The question here concerns Ga5InP6 (Cm): what biaxial strain in the (001) plane brings its density to 4.165 g/cm³, give or take 0.010 g/cm³? Calculations with PET-OMat-S+D3(BJ), carried out in UPET 0.3.1, provide the answer. The calculations, however, can only be carried out at -1.5, 0, +1.5 and +3 %, and at no other settings.

We begin at 0 %, where the calculation yields 4.271 g/cm³. The result up to this point is too high. It is known that stretching a crystal usually lowers its density, so the setting has to be shifted accordingly, and with +1.5 % the calculation gives 4.203 g/cm³. Drawing a straight line through the two latest results, we expect the target near +2.3 %. We therefore run at +3 %, the closest setting available, and obtain 4.139 g/cm³. No available setting reaches the target. The two neighbouring settings +1.5 % and +3 % bracket 4.165 g/cm³, yet both results miss it by more than the tolerance. Of these, +3 % comes closest with 4.139 g/cm³, and a linear interpolation places the target at about +2.4 %.